The workflow varies the strain along [001] under uniaxial stress for LaY3O6 (Cm). It stops when the calculated mean nearest-neighbour distance is within 0.001 Å of 2.258 Å. All runs use PBEsol in VASP 6.6.1. Runs are possible only at the following settings: -0.8, 0, +0.8 and +1.6 %.

The starting setting is 0 %. The calculated value there is 2.252 Å.
The value so far is too low. Since stretching a crystal usually moves its atoms apart, the next setting is taken from the side this points to. That setting is +0.8 %. It gives 2.255 Å.
Fitting a straight line to the last two runs gives an estimate of +1.60 %. The run is made at +1.6 %, the nearest available setting. The result is 2.258 Å.
The result matches the target of 2.258 Å within the tolerance. No further runs are needed.